The task: find the biaxial strain in the (0001) plane that gives GaAg2 (P-62m) a mean nearest-neighbour distance of 2.752 Å, within 0.002 Å. We use PBE in GPAW 26.7.0. Only the settings -0.5, 0, +0.5 and +1 % are available for a run, and the search stays within them.

The first run, at 0 %, gives 2.762 Å. At this point the value is too high. The next run uses -0.5 %, because stretching a crystal usually moves its atoms apart, and it gives 2.751 Å. The result falls within the tolerance, which completes the search.